Among 9 films that contain arsenic, the search looks for one whose electron affinity comes to 4.44 eV, give or take 0.04 eV, calculating candidates one by one with PBEsol in Quantum ESPRESSO 7.5.

For every candidate, the mean nearest-neighbour distance is known from previous calculations, as the following table shows.

| candidate | crystal structure | film | mean nearest-neighbour distance (Å) |
|---|---|---|---|
| Al6AsP4N(100) | – | 8 Å, N at the surface | 2.1909 |
| Ca4SbAsO(100) | I4mm | 9.1 Å | 2.5438 |
| Ga3AsP2(100) | Imm2 | 7.8 Å | 2.3502 |
| Ga5Sb2As2P(11-20) | R3m | 8.2 Å | 2.4518 |
| Si2As2O(010) | Cmc2_1 | 6.3 Å | 1.9501 |
| Ga2InAs3(110) | Cmc2_1 | 12.0 Å | 2.4601 |
| Ga2In2AsPN2(11-20) | – | 7 Å, P at the surface | 2.1471 |
| Ga3As2P(100) | Imm2 | 5.9 Å | 2.3796 |
| Cd2As2O7(110) | C2/m | 16.4 Å | 1.8085 |

Earlier results for films that contain arsenic offer a useful guide: among them, a larger mean nearest-neighbour distance mostly goes with a smaller electron affinity. That pattern shapes the choice of which candidate to try.

First in line is Ga5Sb2As2P(11-20), with a calculated electron affinity of 4.07 eV. The value lies below the target. A smaller mean nearest-neighbour distance is needed, and Ga3AsP2(100), with 2.3502 Å, gives 4.17 eV. Following a straight line through the last two points leads to a mean nearest-neighbour distance of about 2.0759 Å. The best match left is Ga2In2AsPN2(11-20), with 2.1471 Å, and the calculation returns 4.46 eV. This is within the tolerance of the target value, so this crystal is the answer.